Determination of the strain along [0001] under uniaxial stress that gave Mn2NiCuSb2 (R3m) the wanted mean nearest-neighbour distance

The objective was a mean nearest-neighbour distance of 2.533 Å (tolerance 0.001 Å) for Mn2NiCuSb2 (R3m), adjusted through the strain along [0001] under uniaxial stress. Runs were done in VASP with PBEsol. The calculations could be set up at -1.6, -0.8, 0, +0.8 and +1.6 % and at no other settings.

Run one was done at 0 % and gave 2.529 Å.

The last result was too low. The next setting, +0.8 %, was chosen on the side indicated by the fact that stretching a crystal usually moves its atoms apart. It gave 2.535 Å. Although 2.533 Å fell between the results for 0 % and +0.8 %, neither was within the tolerance, and these two settings were adjacent. The closest run was +0.8 %, which gave 2.535 Å. By linear interpolation, the target corresponded to about +0.53 %.